The search varies the biaxial strain in the (010) plane until the strain normal to the plane of Ti4Si3Ge (Pmmm) matches 1.244 % within 0.300 %, using PET-OMat-S in UPET. Only the settings -2, -1, +1 and +2 % are available for this search.

A first run at +2 % returns -3.424 %. The current value is too low. It is known that a crystal that is stretched in a plane usually gets thinner across it. This points the search to -1 %, and the run there gives 1.398 %. This meets the target of 1.244 % within the tolerance, so no further run follows.